Let's find the strain along [001] under uniaxial stress at which the transverse strain of Hf3NbO8 (Cmmm) hits -0.402 %, within 0.080 %. We use the unnamed code with PBEsol for each run. The settings we can run are -2, -1, +1 and +2 %, and those are the only ones available to us.

At -1 %, our first calculation comes out at 0.382 %. The value so far is too high. We know that a crystal that is stretched in one direction usually shrinks across it, so the next setting should be on the side this points to. That is +2 %, and it gives -0.720 %.

A straight line through the last two runs reaches the target at about +1.1 %. The nearest setting we can use is +1 %, and it gives -0.375 %. This is close enough to -0.402 %, and we can stop after three runs.

Laid out in order, the runs look like this.

| strain (%) | transverse strain (%) |
|---|---|
| -1 | 0.382 |
| 2 | -0.720 |
| 1 | -0.375 |